Among 15 crystals of space group I4mm, I wanted to find one with a longitudinal speed of sound of 5.9 km/s, allowing 0.3 km/s. Rather than calculating all of them, I computed the longitudinal speed of sound with PBEsol in the unnamed code for one candidate after another. I begin with the volume per atom of the candidates, known from earlier calculations and given in the table below.

```
candidate,volume per atom (Å³)
BaIn2AuGe,25.2
Ta4CrRu3N4,11.5
ZrTaCu,16.9
ZrHfTiN3,11.0
Ti2VCN2,9.2
HfTi2N2O,10.2
AlCuRu,12.8
SrGa3Pt,20.1
HfTi2C2N,10.6
Ac4Br3ClO4,22.1
Zr2NbCN2,11.6
TiAlAg,15.9
ZrTi2N2O,10.3
Ti2VC2N,9.3
Y4Cu4SeS3O4,14.9
```

For crystals of space group I4mm, previous results indicate that the longitudinal speed of sound is mostly lower when the volume per atom is larger. This tells me which candidate to take next.

The first candidate is Ac4Br3ClO4, with a longitudinal speed of sound of 3.7 km/s. Too low. The next choice is therefore ZrTaCu, with a smaller volume per atom of 16.9 Å³. Its result is 4.2 km/s. Since the value falls short of the target, the next candidate should have a smaller volume per atom. I chose Zr2NbCN2 (11.6 Å³) and obtained 8.2 km/s. On a linear estimate, the target corresponds to a volume per atom of about 14.6 Å³. Among the candidates not yet tried, Y4Cu4SeS3O4 is closest with 14.9 Å³. Its result is 5.2 km/s. The straight line through the previous two points meets the target at a volume per atom near 14.1 Å³. I chose AlCuRu, at 12.8 Å³, as the nearest remaining candidate and found 5.8 km/s. That matches the target of 5.9 km/s, and the search among the crystals is complete.